For Ti3GeO8 (Cmmm), find the biaxial strain in the (010) plane at which the minimum direct gap comes to 1.440 eV within 0.010 eV. Each run is a calculation with PBE in Quantum ESPRESSO. Only the following settings are available: -2.4, -1.2, 0, +1.2 and +2.4 %.

The first run, at -2.4 %, gives 1.600 eV. At the outermost setting the value was already too high. The remaining settings therefore all lie on one side, and 0 % comes next, giving 1.498 eV. The straight line through the last two points meets the target near +1.4 %. Next, then, is +1.2 %, with 1.434 eV. That result is close enough to the target of 1.440 eV, and the search stops after three runs.